For Li2Mn3CdO8 (R-3m), the biaxial strain in the (11-20) plane is sought that gives a strain normal to the plane of 1.5 % to within 0.1 %. Each setting is evaluated with PBE in the unnamed plane-wave code. Because the runs were restricted to -3, -1.5, +1.5 and +3 %, intermediate settings are not considered here.

The first run, at +3 %, gives −1.3 %.

It is known that a crystal that is stretched in a plane usually gets thinner across it. With the current value too low, the search therefore continues at −1.5 %, where the result is 0.7 %.

From a straight line through the latest two points, the target is expected at about −3.3 %. The next run therefore uses −3 %, the closest available setting, and yields 1.5 %.

That value is acceptable, and the search is complete.